## A wanted volume per atom among crystals of space group I-42m

Among 12 crystals of space group I-42m, I want one whose volume per atom is 11.246 Å³, within 0.600 Å³. I run MACE-MPA-0 in MACE 0.3.16, one candidate after another.

Known mean atomic mass for all candidates:

\begin{tabular}{lr}
\hline
candidate & mean atomic mass (u) \\
\hline
Sc2ZrPbO6 & 48.43 \\
NaLaSn2O6 & 49.53 \\
RbScTi2O6 & 32.22 \\
GaCu2BS4 & 41.98 \\
Zn3CdO4 & 46.57 \\
HfTiGe2O8 & 41.63 \\
V2CrO6 & 27.76 \\
HfZnCu2Se4 & 85.86 \\
CdCu2SnTe4 & 108.58 \\
MnIn2AgS4 & 65.09 \\
MgZn3O4 & 35.56 \\
CdCu2SnSe4 & 84.26 \\
\hline
\end{tabular}

Previous results for crystals of space group I-42m link mean atomic mass and volume per atom. Those with a higher mean atomic mass mostly have a larger volume per atom, and I choose on that basis.

The first calculation, for MnIn2AgS4, gives 24.959 Å³. That is above the target. Next is V2CrO6, with a lower mean atomic mass of 27.76 u. Result: 10.723 Å³. That is the crystal sought. I needed two runs to find it.